The pressure at which the lattice parameter a of KScZr2O6 (Amm2) reaches 8.0310 Å, within 0.0080 Å, was determined by calculations with PBEsol in the unnamed code. Runs can only be carried out at the following settings: 0, 4, 8 and 16 GPa.

The search was started at 0 GPa, where 8.1955 Å was obtained. Because the result so far was too high and pressure usually shortens the lattice parameters, 4 GPa was chosen next. It gave 8.1500 Å.

A straight line through the last two results gives about 14.5 GPa for the target. The nearest available setting is 16 GPa, which gave 8.0264 Å. With this result the target of 8.0310 Å is reached within the tolerance, and the search was ended after three runs.